**Finding the biaxial strain in the (001) plane that gives MgS (rock salt) the wanted density**

Here's the question: at which biaxial strain in the (001) plane does the density of MgS (rock salt) reach 2.548 g/cm³, to within 0.006 g/cm³? We answer it with PET-OMat-S calculations in UPET. Our options for the calculation are -1, 0, +1 and +2 %. Any answer has to be one of these.

At 0 %, the first calculation comes out at 2.623 g/cm³. With the value too high, and given that stretching a crystal usually lowers its density, the next setting to try is +2 %. It gives 2.550 g/cm³. That is within the tolerance, so we stop.